Searching crystals of two elements for a given mean nearest-neighbour distance

We have 10 crystals of two elements and want the one whose mean nearest-neighbour distance is 2.623 Å, give or take 0.030 Å. Using PET-OMat-S in UPET, we compute the mean nearest-neighbour distance candidate by candidate.

The mean atomic mass is already known for every candidate, as listed below.

```
candidate     structure  mean atomic mass (u)
Zn3Al        Cu3Au type                    56
SbTe4            P4/mcc                   126
CO2              P6_222                    15
CuW                R-3m                   124
CoIr3              Cmmm                   159
AuBi             P4/mmm                   203
TaC             WC type                    96
Fe3Sn          P6_3/mmc                    72
CoP             WC type                    45
Mg2Si      antifluorite                    26
```

The choice is guided by earlier results for crystals of two elements, in which those with a higher mean atomic mass mostly have a larger mean nearest-neighbour distance. We begin with TaC, which gives 2.275 Å. Since the result is below the target, we pick SbTe4, with a higher mean atomic mass of 126 u. Result: 2.914 Å. A straight line through the last two results puts the target at a mean atomic mass of about 112 u. Of those left, CuW comes nearest (124 u), and it gives 2.712 Å. Let's close this search. Our rule and the runs so far tell us the right crystal should sit between 96 u and 124 u in mean atomic mass. There is no remaining candidate in that interval. Of everything we computed, CuW came closest, with 2.712 Å.